We looked for the share of Te replaced by S that brings the lattice parameter b of VMo3Te8 (Pm) to 3.330 Å (tolerance 0.020 Å), calculating with r2SCAN+D3(BJ) in the unnamed code. We can carry out calculations at 0, 37.5, 50, 75 and 100 %, and at no other settings.

The first run, at 100 %, gives 3.185 Å. Starting from an extreme setting gave a value below the target. That leaves only the settings on one side, and 50 % comes next, at 3.264 Å. The last two points, joined by a straight line, meet the target at about 8 %. We used 0 %, the nearest setting, which gives 3.506 Å. From the last two runs, a linear estimate gives roughly 36 %. The run at 37.5 %, the closest available, yields 3.316 Å. That meets the tolerance, and the search finishes after four runs.